### A target formation energy among crystals of space group Cm that contain carbon

The question is which of 17 crystals of space group Cm that contain carbon has a formation energy of -0.7671 eV/atom, within 0.0900 eV/atom. We calculate the formation energy one candidate at a time, with PET-MAD-S 1.6 in UPET.

Earlier calculations give the volume per atom of each candidate, as listed below.

```
candidate   volume per atom (Å³)
Zr3Hf3CN5                  11.94
Si5GeC2                    15.14
ZrHfSi2C4                  12.66
Al8Si3C3                   15.78
Zr4Hf4C3N5                 12.24
Ti3Ta2CN4                  10.34
HfTi5C3N3                  10.24
TaVCN                      10.09
Al8Ge3C3                   16.10
Zr6HfCN6                   12.22
Zr5HfC3N3                  12.47
GeSn3C6                    16.15
Ta4VCN4                    10.53
TiTaCN                     10.43
Al8Si2GeC3                 15.87
HfTi5CN5                   10.06
Ta5NbC3                    13.87
```

We are guided by earlier results for crystals of space group Cm that contain carbon, in which those with a larger volume per atom mostly show a higher formation energy. We start with Zr6HfCN6, which gives -1.8730 eV/atom. The result falls short of the target. Next comes Si5GeC2, with a larger volume per atom of 15.14 Å³, and it gives 0.4291 eV/atom. The straight line through the two most recent results meets the target at a volume per atom near 13.62 Å³. So Ta5NbC3 is next, at 13.87 Å³, and it gives -0.7072 eV/atom. This crystal satisfies the requirement, and we can stop after three runs.